Searching crystals that contain gallium for a target band gap

The task is to find, among 12 crystals that contain gallium, one with a band gap of 3.2 eV within 0.1 eV. Candidates are calculated one after another using LDA in CP2K 2026.2. Each crystal structure was first relaxed with PBE, and the calculations were then performed on the relaxed structures.

We already know the mean atomic mass of all the candidates. The values are listed below.

```
candidate            mean atomic mass (u)
Sc8Al2GaInN12 (P-1)                    32
AlGaO3 (R32)                           29
Sc4Ga3PN8 (Pm)                         33
Ga3In2As3N2 (Imm2)                     69
Ga6Sb3AsP2 (P31m)                      77
GaAl3N4 (P3m1)                         26
GaBiO4 (P3_121)                        57
YAlGa2N4 (Cm)                          39
Ga3B2SbAs4 (R3m)                       65
Ga3BiO7 (R3m)                          48
AlGaBAs3 (P3m1)                        55
Ga2SeS2 (Imm2)                         57
```

For crystals that contain gallium, previous calculations suggest that as the mean atomic mass rises, the band gap tends to fall. We choose the next candidate on that basis. The search begins with Sc4Ga3PN8, for which the result is 0.0 eV. The result is below the target, so we move to a crystal with a lower mean atomic mass. We choose GaAl3N4 (26 u), which gives 3.2 eV. That matches the target of 3.2 eV within the tolerance, and the search is complete after two runs.